At what strain along [0001] under uniaxial stress does the maximum zone-centre phonon frequency without LO shift of ZnHgS2 (P3m1) come to 309.9 cm⁻¹, within 0.7 cm⁻¹? Calculations with PBE in VASP provide the answer. I could run the calculations only at the following settings: -1.6, -0.8, 0, +0.8 and +1.6 %.

My first calculation was made at 0 % and gave 307.0 cm⁻¹.

Too low a value and no indication of direction led to a second run, at +1.6 %, which yielded 299.7 cm⁻¹.

The last two runs, joined by a straight line, point to about -0.64 %. I therefore calculated at -0.8 % and obtained 310.2 cm⁻¹.

This falls within the tolerance, and the search was complete.

The complete sequence of runs is given below.

| strain (%) | max. phonon at Γ, no LO shift (cm⁻¹) |
|---|---|
| 0 | 307.0 |
| 1.6 | 299.7 |
| -0.8 | 310.2 |